Search over pressure for a target band gap of SrO (rock salt)

For SrO (rock salt), the question is which pressure gives a band gap of 3.155 eV within 0.005 eV. Each run is a PBEsol calculation in VASP. The entries for this crystal cover 0, 3, 6, 9 and 12 GPa and no other settings.

At 12 GPa, the starting point, the result is 3.045 eV. Because the first run, at the end of the range, gave too low a value, all remaining candidates lie on one side. The next is 6 GPa, with a result of 3.102 eV. Drawing a straight line through the last two runs puts the target near 0.4 GPa. The closest available setting is 0 GPa, which gives 3.152 eV. The result lies within the tolerance, and the search stops here.